## A crystal with a set mean nearest-neighbour distance among crystals that contain hafnium

13 crystals that contain hafnium are candidates. Target mean nearest-neighbour distance: 2.199 Å, within 0.030 Å. Each is calculated in turn with PBEsol in Quantum ESPRESSO.

Candidates and their known mean atomic mass:

| candidate | structure | mean atomic mass (u) |
|---|---|---|
| HfTiVN3 | I4mm | 53 |
| Hf2Ti6CN3 | C2/m | 58 |
| HfRhSi | P-62m | 103 |
| HfTi2 | C2/m | 91 |
| HfTa2V2C5 | Immm | 70 |
| ZrHfN2 | Pmma | 74 |
| ZrHfSi2O8 | C222 | 38 |
| Ca3HfGeO7 | I4mm | 40 |
| Hf2SiGe | Pmmm | 114 |
| Hf5GeN8 | Pm | 77 |
| Zr2HfN3 | P-3m1 | 67 |
| Hf3Si3N8 | Pm | 52 |
| Hf4Sn2CN | P-3m1 | 122 |

Among crystals that contain hafnium, a higher mean atomic mass has mostly gone with a larger mean nearest-neighbour distance in earlier results. The choice follows this. HfTiVN3 first: 2.052 Å. That is too low, so the next candidate has a higher mean atomic mass: Zr2HfN3, with 67 u. It gives 2.252 Å. Linear estimate from the last two results: mean atomic mass about 63 u. Closest remaining is Hf2Ti6CN3, at 58 u, giving 2.101 Å. For the wanted crystal, the search rule and the results so far give a mean atomic mass between 58 u and 67 u. All untried candidates lie outside this range, so the search ends without a match. Zr2HfN3 came closest, at 2.252 Å.